The aim is to find, among 13 crystals of space group R-3m that contain platinum, one whose mean nearest-neighbour distance is 2.7781 Å within 0.0200 Å. Candidates are done one at a time, with SevenNet-l3i5 in SevenNet 0.13.0.

The mean atomic mass of each candidate is already known:

```
candidate,mean atomic mass (u)
Ni3Pt,92.8
AgPt,151.5
CoPtSi2Ge2,75.9
Cu3Pt,96.4
Mg2Pt3O8,58.6
TiPt,121.5
PtTe,161.3
CuPt,129.3
PtRu3,124.6
PtRh,149.0
FeNi2Pt,92.1
AuPt,196.0
Al3Pt2,94.2
```

Earlier results on crystals of space group R-3m that contain platinum give a trend. Where the mean atomic mass is higher, the mean nearest-neighbour distance is mostly larger. The choice of candidate follows it. Ni3Pt goes first and gives 2.5121 Å. That is too low. The next candidate has a higher mean atomic mass. It is PtRh, at 149.0 u, and it gives 2.7630 Å. This crystal matches the target. The search ends after two runs.